Matching a required minimum optical phonon frequency within a set of crystals of space group Cm

This record addresses the following question: which of 12 crystals of space group Cm has a minimum optical phonon frequency of 28 cm⁻¹, within 2 cm⁻¹? The minimum optical phonon frequency is calculated for one candidate at a time with PBEsol in GPAW. Earlier calculations give the following values of bulk modulus for the candidates.

| candidate | bulk modulus (GPa) |
|---|---|
| Cd5HgTe3Se3 | 46 |
| Si3GeSnC3 | 150 |
| Zn5HgTe6 | 50 |
| Al4AsP3 | 84 |
| Al2InBiP2 | 64 |
| Al2InSbP2 | 68 |
| Si2Ge3Sn | 71 |
| SiGe3Sn2 | 61 |
| Al2InAsP2 | 76 |
| In6SbAs5 | 54 |
| In6AsP5 | 66 |
| Al2InAs2P | 71 |

In earlier results for crystals of space group Cm, the minimum optical phonon frequency was mostly higher when the bulk modulus was higher. This tendency is used to select among the candidates.

The first candidate is Al2InBiP2, with a minimum optical phonon frequency of 50 cm⁻¹. To bring the result down, a crystal with a lower bulk modulus is chosen, namely Cd5HgTe3Se3 at 46 GPa, and it yields 27 cm⁻¹. This crystal is the one that was sought, and the search ends here.